# MnCuB8 (C2/m): finding the pressure that gives the wanted lattice parameter a

We calculate the lattice parameter a of MnCuB8 (C2/m) with PET-OMat-S in UPET at several values of the pressure, and stop when it reaches 7.191 Å within 0.003 Å. At present the workflow accepts just the settings 0, 1.5, 3 and 6 GPa.

We begin with a run at 6 GPa, which gives 7.139 Å.

The current value is too low, and pressure usually shortens the lattice parameters. The next run therefore uses 3 GPa and returns 7.165 Å.

The last two runs define a straight line that meets the target at roughly 0.0 GPa. We take 0 GPa, the nearest available setting, and obtain 7.193 Å.

That meets the tolerance, and the search for 7.191 Å ends here.